### Searching crystals of space group Pm for a wanted minimum direct gap

Which of 8 crystals of space group Pm has a minimum direct gap of 4.64 eV, within 0.20 eV? To find out, we run MS2 calculations in VASP 6.6.1, one candidate per run. Before any of these calculations, the crystal structures had been relaxed with r2SCAN, which is another method. The table gives the mean atomic mass for all the candidates, known beforehand.

| candidate | mean atomic mass (u) |
|---|---|
| Si5GeN8 | 23 |
| Al6As4PN | 42 |
| ZrHfSn2O8 | 53 |
| ZrHfTi2O8 | 41 |
| ZrHfGe2O8 | 45 |
| AlGa2Sb3 | 89 |
| ZrHfSi2O8 | 38 |
| Si3Ge3N8 | 30 |

Here is what guides the choice: among crystals of space group Pm, a higher mean atomic mass mostly goes with a smaller minimum direct gap, going by earlier results.

1. The search opens with Al6As4PN, with a minimum direct gap of 0.33 eV.
2. Below the target. Next is Si5GeN8, whose mean atomic mass is lower at 23 u, giving 4.67 eV.

So the search is over, since this crystal is the one being looked for.